On the strain along [001] under uniaxial stress needed for a given transverse strain in NbNO (P2_1/c)

Which strain along [001] under uniaxial stress gives NbNO (P2_1/c) a transverse strain of 0.51 %, within 0.07 %, is determined here by calculations with PBE in GPAW. Runs could be performed at -3, -1.5, +1.5 and +3 % and at no other settings.

The first run, at +3 %, gives -0.63 %. Here the value was too low, and a crystal that is stretched in one direction usually shrinks across it. The next setting chosen on that basis was +1.5 %, giving -0.33 %.

On a straight line through the two latest results, the target falls at about -2.7 %, and the run at -3 %, the nearest available setting, gives 0.72 %. Drawing a straight line through the last two results puts the target near -2.1 %, so the next run is at -1.5 %, the closest setting available. It gives 0.35 %. In the end, none of the available settings is suitable. The target of 0.51 % sits between the results of -3 % and -1.5 %, neither of which is close enough. The best available is -1.5 %, at 0.35 %, while linear interpolation points to about -2.1 %.

Listed below, in order of execution, are all the runs discussed so far.

<table>
<tr><th>strain (%)</th><th>transverse strain (%)</th></tr>
<tr><td>3</td><td>-0.63</td></tr>
<tr><td>1.5</td><td>-0.33</td></tr>
<tr><td>-3</td><td>0.72</td></tr>
<tr><td>-1.5</td><td>0.35</td></tr>
</table>